The question addressed here is which biaxial strain in the (001) plane brings the density of RbKAu2 (Heusler) to 6.19 g/cm³, to within 0.01 g/cm³, and it is answered by a series of PBE calculations with VASP 6.6.1. The setup permits computations at -2.4, -1.6, -0.8 and 0 %, and no further settings are included in the series.

At -1.6 %, the starting point of the search, the result is 6.32 g/cm³. As the current result is too high and stretching a crystal usually lowers its density, the search continues on the side this indicates, with -0.8 %. That run gives 6.25 g/cm³.

A linear estimate based on the two latest runs puts the target near -0.11 %. Running at 0 %, the nearest available setting, we obtain 6.19 g/cm³. The search thus ends at 0 %, where the value of 6.19 g/cm³ agrees with the target within the tolerance. It took three runs.